The search covers 9 crystals that contain sulfur, with a target mean nearest-neighbour distance of 2.2939 Å and a tolerance of 0.0300 Å. Calculations are made with LDA in the unnamed code, one candidate at a time.

The following table gives the mean atomic mass of each candidate, known in advance.

\begin{tabular}{lrr}
\hline
candidate & structure & mean atomic mass (u) \\
\hline
GeSn3Se2S6 & C2/m & 65 \\
SrNbBiS6 & P312 & 65 \\
Pt3Se4S2 & R3 & 107 \\
LiS3N & R-3c & 23 \\
TaPbS2 & P6\_3/mmc & 113 \\
Li2S5N2O & C2 & 22 \\
Zn8Te2Se3S3 & P3m1 & 69 \\
Sn2CS2 & I4/mmm & 63 \\
GaS & R-3m & 51 \\
\hline
\end{tabular}

In choosing among the candidates, use is made of the observation that, for crystals that contain sulfur, a higher mean atomic mass mostly goes with a larger mean nearest-neighbour distance. The first candidate is SrNbBiS6, with a mean nearest-neighbour distance of 2.5185 Å. The result is too high. GaS, whose mean atomic mass is lower at 51 u, follows and gives 2.3122 Å. The search among the crystals ends here, since this one fulfils the condition.